This entry searches 13 crystals of three elements for one with a density of 6.213 g/cm³, within 0.200 g/cm³. Each candidate is calculated in turn with PBE in SIESTA 5.4.2.

The mean atomic mass of each candidate is already known and listed below.

| candidate | structure | mean atomic mass (u) |
|---|---|---|
| CrCoCu | Imm2 | 58 |
| NaNbO3 | R3m | 33 |
| MgHg4S5 | R3m | 99 |
| CsPb2Cl5 | I4/mcm | 91 |
| AlIn5N6 | Cm | 57 |
| Ta3WO8 | C2/m | 71 |
| SrZn2As2 | P-3m1 | 74 |
| Ni2Ru3Si10 | Immm | 47 |
| In3SbP2 | P3m1 | 88 |
| TlCu2Te2 | I4/mmm | 117 |
| K2TeCl6 | Fm-3m | 46 |
| FeNi2Pt | Pmm2 | 92 |
| LiInO | P4_222 | 46 |

For crystals of three elements, earlier results point to a simple pattern: the mean atomic mass and the density tend to rise together. A higher mean atomic mass mostly means a higher density, and the choice follows from that. A first calculation for Ta3WO8 yields a density of 10.026 g/cm³. Since the result is above the target, a crystal with a lower mean atomic mass comes next. NaNbO3, at 33 u, gives 4.269 g/cm³. Too low. Moving to a higher mean atomic mass, the next choice is Ni2Ru3Si10 (47 u), which yields 5.325 g/cm³. A straight line through the last two results puts the target at a mean atomic mass of about 59 u. Of the candidates left, CrCoCu comes nearest, at 58 u, and gives 8.622 g/cm³. That is above the target. Next comes AlIn5N6, with a lower mean atomic mass of 57 u, and it gives 6.154 g/cm³. This is the crystal that was being looked for, so the search ends here.